Screening of crystals that contain lead for a target maximum zone-centre phonon frequency without LO shift

Of 11 crystals that contain lead, one is sought whose maximum zone-centre phonon frequency without LO shift comes to 744.17 cm⁻¹, within 20.00 cm⁻¹. Each candidate is calculated in turn with MACE-MPA-0 in MACE.

The table gives the bulk modulus of the candidates, known from earlier calculations.

```
candidate   structure  bulk modulus (GPa)
Ge3Sn4Pb3        Imm2               33.01
SrSn2PbO6       Fm-3m              133.25
Ta4SnPbC4        P3m1              119.92
CdPb6Se7         R-3m               45.33
NiPb3P4         I-42m               51.16
GePb6C5          P31m               69.22
SrNbCrPbO6      F-43m              161.97
Ca2MgGe2Pb      P-4m2               35.66
SrTi2PbO6       Fm-3m              174.18
SnPb3O6           R-3               93.35
CdPb3Te4         R-3m               40.09
```

Among crystals that contain lead, a higher bulk modulus has mostly gone with a higher maximum zone-centre phonon frequency without LO shift in earlier results, and the search uses this as a guide. The search starts with GePb6C5, which gives 403.42 cm⁻¹. This is too low, so the next candidate has a higher bulk modulus: SrSn2PbO6, at 133.25 GPa. It gives 736.90 cm⁻¹. This crystal meets the target of 744.17 cm⁻¹ within the tolerance and is the one that was looked for.